Matching a target Fermi velocity across crystals of the NiAs type

Among 11 crystals of the NiAs type, we look for one with a Fermi velocity of 3.6 ×10⁵ m/s within 0.1 ×10⁵ m/s. PBE calculations in CP2K 2026.2 handle one candidate after the other. A prior relaxation with PBEsol provides the crystal structures for these calculations. Each candidate comes with a known mean atomic mass, listed below.

```
candidate  mean atomic mass (u)
CrN                        33.0
CrSb                       86.9
PdSe                       92.7
RhTe                      115.3
NiAg                       83.3
MnSe                       67.0
CoPt                      127.0
CoAg                       83.4
TiTe                       87.7
TaN                        97.5
AgPt                      151.5
```

The search draws on a trend from earlier results: crystals of the NiAs type with a higher mean atomic mass mostly have a higher Fermi velocity.

We start with MnSe, whose Fermi velocity comes out as 4.3 ×10⁵ m/s. The result exceeds the target. We pick CrN, with a lower mean atomic mass of 33.0 u, and obtain 3.5 ×10⁵ m/s. That matches the target of 3.6 ×10⁵ m/s within the tolerance, and the search ends after two runs.